### Hunting through crystals that contain iron for a target net spin moment per atom

Which of 9 crystals that contain iron has a net spin moment per atom of 1.866 μB, within 0.030 μB? I calculated the net spin moment per atom with SCAN+rVV10 in VASP 6.6.1, one candidate at a time.

For each candidate, the density of states near the Fermi level is known from earlier calculations. Here are the values.

| candidate | DOS within 0.2 eV of the Fermi level (states/eV per atom) |
|---|---|
| FeNiPd2 (P2/m) | 0.58 |
| FeNi (P4/mmm) | 0.57 |
| FeNiPt2 (P2/m) | 0.61 |
| FeCo2Ni (P2/m) | 0.67 |
| FeS (rock salt) | 1.10 |
| FeO (rock salt) | 0.59 |
| FePt (P4/mmm) | 0.58 |
| FeSe (rock salt) | 1.61 |
| AlFe3 (Fm-3m) | 0.99 |

In earlier results for crystals that contain iron, a higher density of states near the Fermi level is mostly paired with a larger net spin moment per atom. I used that pattern to decide which candidate to try.

1. The search opens with FeNi, whose net spin moment per atom turns out to be 1.740 μB.
2. Since the value is too low, I chose FeCo2Ni, with a density of states near the Fermi level of 0.67 states/eV per atom, which is higher. The result is 1.761 μB.
3. Drawing a straight line through the last two results, I expect the target near a density of states near the Fermi level of 1.17 states/eV per atom. The closest candidate left is FeS, at 1.10 states/eV per atom, which gives 1.993 μB.
4. Since the value is too high, I chose AlFe3, with a density of states near the Fermi level of 0.99 states/eV per atom, which is lower. The result is 1.846 μB.

This crystal fits the target of 1.866 μB, and I stopped there after four runs.